Finding a crystal with the right transverse speed of sound among crystals that contain magnesium

The question here is which of 13 crystals that contain magnesium has a transverse speed of sound of 3.503 km/s, within 0.080 km/s. We calculate the transverse speed of sound one candidate at a time with MACE-MPA-0 in MACE 0.3.16. The mean atomic mass is known for each crystal on the list:

```
candidate      structure  mean atomic mass (u)
MgMn2CdO4             Pm                  38.8
PrMg3              Fm-3m                  53.5
MgCr4CdSe8         F-43m                  69.7
Mg2ZrTiO6             R3                  28.4
MgHgSi2S6             R3                  47.3
Mg8Hg4Te7Se4S       P3m1                  93.2
MgZn3Cd3O7            Cm                  47.8
MgNi4S6              R-3                  41.0
Mg3CdO4            P-43m                  31.2
Mg6ZnCdS8            P-1                  36.3
Mg8Si2GeSn        I4/mmm                  36.8
Mg2SiSnN4           Ama2                  31.4
BaLi2MgAsPO8          P3                  29.2
```

To choose the next candidate, we lean on earlier results for crystals that contain magnesium, which show that those with a higher mean atomic mass mostly have a lower transverse speed of sound.

1. We start with Mg2ZrTiO6, and its transverse speed of sound comes out as 4.256 km/s.
2. The result exceeds the target, so a higher mean atomic mass is needed. MgHgSi2S6 has 47.3 u and gives 2.706 km/s.
3. A straight line through the two latest results crosses the target at a mean atomic mass of about 37.6 u. So we pick Mg8Si2GeSn, with 36.8 u, and get 3.309 km/s.
4. A straight line through the last two results puts the target at a mean atomic mass of about 33.4 u. Of the crystals left, Mg2SiSnN4 comes closest with 31.4 u, and it gives 4.171 km/s.
5. If we draw a straight line through the last two points, the target sits near a mean atomic mass of 35.6 u. The nearest remaining candidate is Mg6ZnCdS8, at 36.3 u, which gives 3.469 km/s.

That matches the target of 3.503 km/s, and we can stop after five runs.